Finding the biaxial strain in the (0001) plane that gives MgGeN2 (R3m) a chosen mean nearest-neighbour distance

The task is to find the biaxial strain in the (0001) plane that brings the mean nearest-neighbour distance of MgGeN2 (R3m) to 1.892 Å, within 0.002 Å. Each run is a PBE calculation in VASP. Only the settings -2, -1, 0, +1 and +2 % are open to us.

At +1 %, the first run yields 1.901 Å.

At this point the value is too high. A known fact helps here: stretching a crystal usually moves its atoms apart. It points the search toward 0 %. The value for 0 % is 1.892 Å. This falls within the tolerance. No further runs are needed.